We look for the share of Sb replaced by As that brings the lattice parameter b of AlGaIn2Sb4 (R3m) to 4.18 Å, within 0.02 Å, using vdW-DF-C09 calculations in SIESTA. We can compute the crystal only at 0, 25, 62.5, 75 and 100 %.

At 75 %, the calculation returns 4.27 Å. We are above the target but cannot yet tell which way to move, so the next run uses 100 % and returns 4.19 Å. The value falls inside the tolerance around the target, which ends the search after two runs.